Here we search for the share of Te replaced by Se that brings the mean nearest-neighbour distance of Te (P3_121) to 2.38 Å within 0.01 Å, using r2SCAN+D3(BJ) in the unnamed code. Only 0, 33.3, 50, 91.7 and 100 % can be chosen as settings for a run.

The first run, at 91.7 %, gives 2.40 Å.

That is too high, and from a single run we cannot tell which way to go. A second run at 100 % gives 2.38 Å.

This matches the target of 2.38 Å within the tolerance, so the search stops after two runs.